This search looks for the isotropic strain that brings the volume per atom of ZnTe (zinc blende) to 31.3 Å³ (tolerance 0.2 Å³). Calculations use PBE in the unnamed plane-wave code. The available settings are limited to -2.62, 0, +0.78 and +2.12 %, and the answer must be sought among these.

First run at 0 %: 29.5 Å³. With the value too low and knowing that a stretched lattice has more volume per atom, we step over to +2.12 %. That run gives 31.4 Å³. This falls within the tolerance of the target, and the search ends after two runs.